Task: find the strain along [110] under uniaxial stress at which the minimum direct gap of ScF3 (ReO3 type) reaches 6.69 eV, within 0.01 eV. Calculations with WC in Elk 10.4.9 answer this. Before these calculations, all structures had been relaxed with PBEsol. The available settings are -3, -2, -1 and 0 %, and nothing in between can be run.

A first calculation at 0 % returns 6.75 eV. Already at an end of the range, the first run gave a value that is too high. That leaves settings on one side only. Next is −1 %, which gives 6.73 eV. The last two results, joined by a straight line, point to about −3.0 %. At −3 %, the closest setting, the value is 6.64 eV. By a linear estimate, the target lies near −1.9 %. The next run uses the nearest setting, −2 %, and returns 6.69 eV. Here the search ends, since the result is within the tolerance.